**Screening crystals that contain chromium for a given Debye temperature**

Which of 13 crystals that contain chromium has a Debye temperature of 429.73 K, within 10.00 K? We calculate the Debye temperature one candidate at a time with MACE-MPA-0 in MACE 0.3.16. The known mean atomic mass of all candidates is listed in the following table.

| candidate | mean atomic mass (u) |
|---|---|
| Ti2CrMo3N6 (P-31m) | 43.3 |
| Cr4MoN5 (R-3m) | 37.4 |
| MnCr2B2 (P4/mbm) | 36.1 |
| CrMoN2 (P6_3/mmc) | 44.0 |
| Nb3CrN4 (C2/m) | 48.3 |
| Hf4CrN5 (I4/m) | 83.6 |
| NbCrWN3 (P3m1) | 61.8 |
| Cr2WSi6 (C222) | 50.7 |
| VCrMo2N4 (P-3m1) | 43.9 |
| ZrCrRu2 (P4/mmm) | 86.3 |
| Ti4Cr4CN7 (Amm2) | 31.8 |
| CrSi2 (P6_422) | 36.1 |
| Cr2AlCo (F-43m) | 47.5 |

The choice is guided by earlier results for crystals that contain chromium: where the mean atomic mass is higher, the Debye temperature is mostly lower.

1. First, VCrMo2N4: the result is 748.66 K.
2. Too high. The next choice is Hf4CrN5, whose mean atomic mass of 83.6 u is higher, and its result is 435.82 K.

That meets the target of 429.73 K within the tolerance. The search ends here, after two runs.